**Uniaxial stress of Ga2AsP (Cm) as a function of strain along [001] under uniaxial stress, and where it meets the target**

At what strain along [001] under uniaxial stress does the uniaxial stress of Ga2AsP (Cm) come to 2.691 GPa, within 0.300 GPa? The runs below, done with PET-OMat-S in UPET, answer this. Keep in mind that we can run it at -2, -1, +1 and +2 %, and at no other setting.

The first run was at -1 %, with a result of -1.433 GPa. The value so far is too low. Since more stretching needs more tensile stress, the next setting belongs on the side that corrects this, so I tried +1 %, which gives 1.472 GPa. Drawing a straight line through the last two results puts the target at roughly +1.8 %. The closest setting I could use was +2 %, and it gave 2.847 GPa. This result is close enough to 2.691 GPa, so no further runs are needed. The search took three runs in total.

The table below lists every run from the steps above, in the order they were done.

| strain (%) | uniaxial stress (GPa) |
|---|---|
| -1 | -1.433 |
| 1 | 1.472 |
| 2 | 2.847 |